Finding the biaxial strain in the (001) plane that gives HfNb3O8 (Pmmm) a chosen volume per atom

The task is to find the biaxial strain in the (001) plane at which HfNb3O8 (Pmmm) has a volume per atom of 11.86 Å³, to within 0.02 Å³. The calculations use r2SCAN in VASP 6.6.1. Only the following settings are available for runs: -0.8, 0, +0.8 and +1.6 %.

The run at 0 % comes first and gives 11.99 Å³. The value so far is too high. Since stretching a crystal usually gives it more volume, the next setting should be −0.8 %. The run at −0.8 % gives 11.85 Å³. The value falls within the tolerance, so no further runs are needed. In all, the search took two runs.